The aim is to find the strain along [100] under uniaxial stress at which AlGaSbAs (Pmm2) has a transverse strain of -0.511 %, within 0.050 %. Each run is a MACE-MPA-0 calculation in MACE. No settings other than -2, -1, +1 and +2 % can be run.

A first calculation at +1 % yields -0.263 %.
Because a crystal that is stretched in one direction usually shrinks across it, a value that is too high calls for a move toward +2 %. That run gives -0.531 %.
This is within the tolerance, and the search ends after two runs.
By interpolation, the setting for exactly -0.511 % is about +1.93 %.